## Locating a wanted lattice parameter a among crystals with the wurtzite structure

This section seeks, among 9 crystals with the wurtzite structure, a crystal whose lattice parameter a equals 3.160 Å to within 0.060 Å, with each candidate calculated in turn using rev-vdW-DF2 as implemented in VASP 6.6.1. The table below lists the candidates together with their mean atomic mass, which is already known.

<table>
<tr><th>candidate</th><th>mean atomic mass (u)</th></tr>
<tr><td>CdSe</td><td>95.69</td></tr>
<tr><td>GeS</td><td>52.34</td></tr>
<tr><td>BP</td><td>20.89</td></tr>
<tr><td>BeSe</td><td>43.99</td></tr>
<tr><td>GeSe</td><td>75.80</td></tr>
<tr><td>GeTe</td><td>100.11</td></tr>
<tr><td>AlSb</td><td>74.37</td></tr>
<tr><td>CdTe</td><td>120.00</td></tr>
<tr><td>HS</td><td>16.53</td></tr>
</table>

For crystals with the wurtzite structure, earlier results indicate that a higher mean atomic mass mostly comes with a larger lattice parameter a. This relation is used to direct the search.

The search opens with CdTe, for which the lattice parameter a comes to 4.633 Å.

Because the value exceeds the target, BeSe is tried next, since its mean atomic mass of 43.99 u is lower. It returns 3.639 Å.

With the value too high, the next choice is BP, which has a lower mean atomic mass of 20.89 u and gives 3.192 Å.

It follows that this is the crystal being looked for, found after three runs.